A volume per atom of 14.68 Å³, within 0.08 Å³, is targeted for MoP (WC type) by varying the share of P replaced by As. All runs were made in the unnamed code with PBEsol. It should be kept in mind that calculations are possible at 0, 33.3, 66.7, 83.3 and 100 % and at no other settings.

The first run, at 100 %, gives 15.80 Å³.

66.7 % was taken next, giving 15.25 Å³. This follows because the first run, made at an extreme setting, was too high, so only settings on one side were left.

A straight line through the last two runs reaches the target at about 32 %. The nearest available setting is 33.3 %, which gives 14.69 Å³.

That lies within the tolerance, and no further runs were needed.